Finding the share of C replaced by B that gives HgRu3C (Pm-3m) the wanted lattice parameter c

I looked for the share of C replaced by B that brings the lattice parameter c of HgRu3C (Pm-3m) to 7.1822 Å, within 0.0040 Å, using PBE in VASP. For reference, the setup only allows runs at 0, 33.3, 66.7 and 100 %.

At 66.7 %, the first calculation comes out at 7.1630 Å. That's too low, and from one run there's no telling which way to go, so the second run is at 0 %. It gives 7.1061 Å. Going by a straight line through the previous two points, the target should be near 89 %. At 100 %, the nearest setting on offer, the result is 7.1804 Å. Good enough, as it's inside the tolerance, and the search ends there.

For reference, this table lists every run from above in the order they were done.

```
share replaced (%)   c (Å)
66.7                7.1630
0                   7.1061
100                 7.1804
```